Calculations with PBEsol in GPAW 26.7.0 were used to locate the share of Te replaced by Se at which the formation energy of BiSb3Te6 (single layer) came to -0.211 eV/atom, within 0.005 eV/atom. Only the settings 0, 16.7, 66.7, 83.3 and 100 % were available for the calculations.

The search began at 83.3 %, which gave -0.221 eV/atom. The first value was too low. To find the direction of change, a run at 100 % was added, yielding -0.266 eV/atom. The last step went in the wrong direction, so the next run was made on the other side, at 66.7 %. It gave -0.198 eV/atom. Between 66.7 % and 83.3 %, two adjacent settings, the result crossed the target of -0.211 eV/atom without either value falling within the tolerance. The nearest result, -0.221 eV/atom, was obtained with 83.3 %. By linear interpolation, the target corresponded to about 76 %.